Among 11 point defects in crystals that contain selenium, one with a substitution energy of 1.51 eV ± 0.07 eV is sought. Each candidate is calculated in turn, using r2SCAN in GPAW. The table below lists the change in volume per atom of every candidate, taken from earlier calculations.

```
candidate    crystal structure                      defect  change in volume (%)
Zr2Sn2Se3S5                 Cm  Cl-doped, cell of 24 atoms                   1.6
PdPtTe2Se2                  Pm   P-doped, cell of 24 atoms                  −1.6
SnPb3Te3Se              P4/mmm  Bi-doped, cell of 32 atoms                   0.5
PdSe2                     Pa-3  Te-doped, cell of 24 atoms                   1.5
InCuSe2                  I-42d  Pt-doped, cell of 32 atoms                   0.7
Li2Se             antifluorite  As-doped, cell of 48 atoms                   0.4
Zn2SeS                  P6_3mc  Al-doped, cell of 32 atoms                   1.1
PtSnSe4                   Imma  In-doped, cell of 24 atoms                   1.5
MgHgSe2                 P6_3mc  Te-doped, cell of 32 atoms                   1.5
Li2Cu2TeSe                P4mm  Bi-doped, cell of 24 atoms                   0.4
Ge2TeSe                    R3m  Bi-doped, cell of 28 atoms                   1.0
```

Among point defects in crystals that contain selenium, a larger change in volume per atom mostly goes with a lower substitution energy, according to earlier results. The search uses this. Candidate 1, Te-doped PdSe2: substitution energy 0.02 eV. Below target. As-doped Li2Se, whose change in volume per atom is smaller at 0.4 %, gives 3.31 eV. Linear estimate: target at change in volume per atom ≈ 1.0 %. The closest remaining candidate, Bi-doped Ge2TeSe at 1.0 %, gives 1.04 eV. The value is too low. Pt-doped InCuSe2, with a smaller change in volume per atom of 0.7 %, comes next and gives 1.50 eV. This crystal is the one sought. Search complete.